This section searches for the pressure that gives Ge3C (R3m) a mean nearest-neighbour distance of 2.0617 Å, within 0.0030 Å, using PET-MAD-S 1.6 in UPET. Calculations are available only at the following settings: 0, 4, 8 and 12 GPa.

The first run, at 4 GPa, gives 2.0983 Å. The current value is too high. Since pressure usually brings the atoms closer together, the next setting has to lie on the side that corrects this, which is 12 GPa. It gives 2.0627 Å. With that, the target is reached within the tolerance and the workflow stops.